### Finding the pressure that gives Cu3Au (Cu3Au type) the entropy at 298 K we want

Our goal here is an entropy at 298 K of 34.26 J/(K·mol of atoms) for Cu3Au (Cu3Au type), within 0.20 J/(K·mol of atoms). We vary the pressure and calculate each setting with PBEsol in Quantum ESPRESSO. The settings we can actually compute are 0, 4, 8 and 12 GPa, and that is the full list.

Our first try is at 0 GPa, and it comes out at 35.50 J/(K·mol of atoms). Starting at an end of the range, we get a value that is too high. That leaves one direction to search in. 4 GPa comes next and gives 34.39 J/(K·mol of atoms). Close enough: the result sits within the tolerance, so the search ends here.